At what biaxial strain in the (001) plane does the mean nearest-neighbour distance of ZnSe (zinc blende) reach 2.4467 Å, to within 0.0008 Å? This is answered with a series of PBEsol calculations in VASP 6.6.1. Runs are possible at 0, +0.8, +1.6 and +2.4 % and at no other setting.

The search begins with a run at 0 %. The result is 2.4413 Å. Because stretching a crystal usually moves its atoms apart and the current value is too low, the workflow selects +1.6 % as the next setting. It returns 2.4520 Å. A linear estimate from the last two results puts the target at roughly +0.81 %, so the next run is at +0.8 %. It gives 2.4466 Å. This meets the target of 2.4467 Å within the tolerance, which concludes the search.